This entry determines, by calculations with SevenNet-0+D3(BJ) in SevenNet, the biaxial strain in the (001) plane that brings the strain normal to the plane of ZrHfO4 (P-4m2) to -0.77 % within 0.08 %. Results can be obtained at -1.6, -0.8, +0.8 and +1.6 % and at no other setting.

A first run at -1.6 % gives 0.85 %. The value so far is too high. Since a crystal that is stretched in a plane usually gets thinner across it, the next setting is -0.8 %, which gives 0.42 %. The straight line through the two most recent results meets the target at about +1.41 %. The nearest possible setting is +1.6 %, and it gives -0.75 %. That result lies within the tolerance, and the search is complete.